Among 11 crystals that contain antimony, one with an effective electron mass of 0.28 mₑ (tolerance 0.02 mₑ) is sought. Each candidate is calculated separately, SCAN in VASP 6.6.1. The calculations used structures previously relaxed with PBE. Known band gaps of the candidates, from earlier calculations:

\begin{tabular}{lr}
\hline
candidate & band gap (eV) \\
\hline
KSbSe2 (P2/c) & 1.283 \\
Al5Sb4P (R3m) & 0.497 \\
Al3Ga3Sb2As4 (Cm) & 0.661 \\
Li2AgSb (Cmcm) & 0.351 \\
Al4SbAs3 (P-43m) & 1.039 \\
Mg6BiSbAs2 (Fmm2) & 0.366 \\
ScAlSb2 (R3m) & 1.058 \\
Ta3SbO10 (Pm) & 1.432 \\
Li2TaSbO6 (R3) & 3.376 \\
K4AgAuSb2 (C2/m) & 1.271 \\
BiSbTe3 (Pmc2\_1) & 0.429 \\
\hline
\end{tabular}

Among crystals that contain antimony, a larger band gap has mostly gone with a larger effective electron mass in earlier results. The search uses this to pick candidates.

1. Run 1, ScAlSb2: 0.65 mₑ.
2. Too high, so a crystal with a smaller band gap is next: Li2AgSb (band gap 0.351 eV). It gives 0.28 mₑ.

The result is close enough to 0.28 mₑ, and the search ends with this crystal.